This search concerned the biaxial strain in the (100) plane needed for BiSb3Te6 (Cm) to reach an in-plane stress of 0.8 GPa, within 0.2 GPa. The in-plane stress was calculated with PBE+D3(BJ), using VASP. The calculations were restricted to the settings -2.4, -1.2, +1.2 and +2.4 %, and no other values were accessible.

The first value obtained, at +2.4 %, was 1.5 GPa.

Because more stretching needs more tensile stress, and the value obtained so far was too high, the appropriate next setting was +1.2 %. It gave 0.8 GPa. This was within the tolerance, and the search ended there.